Calculations with the unnamed code at the PBE level were used to find the pressure for which the Fermi velocity of LiVSe2 (R-3m) lies within 0.01 ×10⁵ m/s of 0.89 ×10⁵ m/s. The crystal structures were relaxed beforehand with a different method, PBEsol. I could run the calculations only at the following settings: 0, 2, 4 and 6 GPa.

The first run, at 0 GPa, gave 0.84 ×10⁵ m/s.

At the extreme setting used first, the result came out too low. This left settings on one side only, and the following run, at 4 GPa, gave 0.89 ×10⁵ m/s.

With this value inside the tolerance, I ended the search, having made two runs.